Finding the biaxial strain in its plane for a target mean nearest-neighbour distance in WMoS4 (single layer)

For WMoS4 (single layer), the biaxial strain in its plane is varied until the mean nearest-neighbour distance reaches 2.403 Å, within 0.001 Å. Each value comes from PBEsol in GPAW. Settings available for runs: -1.5, 0, +1.5 and +3 %. Intermediate values are not covered.

We start at +3 % and obtain 2.413 Å. Stretching a crystal usually moves its atoms apart. With the value so far too high, the search continues at +1.5 %, which yields 2.403 Å. This meets the target of 2.403 Å within tolerance, and the search ends after two runs in total.